Which biaxial strain in the (0001) plane gives In2NiAgPd (P3m1) a volume per atom of 19.189 Å³, within 0.040 Å³? This is found by calculation, with MACE-MPA-0 in MACE. Calculations are limited to -1.5, -0.75, 0, +0.75 and +1.5 %.

The first run, at 0 %, gives 18.767 Å³.

The value so far is too low. Since stretching a crystal usually gives it more volume, the next setting is +0.75 %, on the side this points to. It gives 18.967 Å³.

A straight line through the last two runs reaches the target at about +1.58 %. The nearest available setting, +1.5 %, gives 19.174 Å³.

That is within the tolerance, so the search ends here.